# Matching a wanted minimum direct gap within crystals that contain aluminium

There are 15 crystals that contain aluminium to choose from. We want a minimum direct gap of 3.7 eV, with a tolerance of 0.2 eV. VASP computes one candidate at a time with TPSS.

The table gives the mean nearest-neighbour distance for each candidate. These values come from earlier calculations.

```
candidate           mean nearest-neighbour distance (Å)
GaAlP2 (R3m)                                     2.3748
AlB5N6 (R3)                                      1.5975
AlIn2As2P (Cm)                                   2.4764
AlGa2SbAs2 (I-4m2)                               2.5179
AlB2AsP2 (P3m1)                                  2.0428
AlB3N4 (P-43m)                                   1.6450
AlGaIn2N4 (Pm)                                   1.9741
AlGaSbP (Pmm2)                                   2.4793
InAlN2 (Pmc2_1)                                  1.9659
AlN (rock salt)                                  2.0306
Sc2AlInN4 (R3m)                                  2.2018
MgAlSe2I (P2/m)                                  2.6119
ZnAl4CdO8 (F-43m)                                1.9482
Al2InSb3 (I-4m2)                                 2.7195
ZrAl2PbO6 (R32)                                  1.9760
```

Earlier results for crystals that contain aluminium show a pattern. Those with a larger mean nearest-neighbour distance mostly have a smaller minimum direct gap. This guides the choice.

1. We start with MgAlSe2I. The result is 1.5 eV.
2. The value falls short of the target. We pick a smaller mean nearest-neighbour distance. Sc2AlInN4 has 2.2018 Å and yields 1.7 eV.
3. The result lies below the target. So we move to a smaller mean nearest-neighbour distance. ZnAl4CdO8, with 1.9482 Å, gives 3.2 eV.
4. The value is too low. We choose AlB3N4, whose mean nearest-neighbour distance is smaller, at 1.6450 Å. It returns 3.6 eV.

This matches the target of 3.7 eV. The crystal sought is found after four runs.